### How the density of Al2TeS (Fmmm) depends on pressure: status of the search

This part concerns Al2TeS (Fmmm). Using r2SCAN calculations in VASP 6.6.1, I search for the pressure at which its density is 3.795 g/cm³, give or take 0.020 g/cm³. I can only run calculations at the following settings: 0, 1, 2 and 3 GPa.

My first calculation was at 0 GPa. The result is 3.446 g/cm³. The value so far was too low. Since pressure raises the density, I moved to 1 GPa, on the side this points to, and obtained 3.577 g/cm³. On a linear estimate through the last two runs, the target lies at about 2.7 GPa. I used 3 GPa, the nearest available, and obtained 3.800 g/cm³. Since this is within the tolerance, no further runs were needed.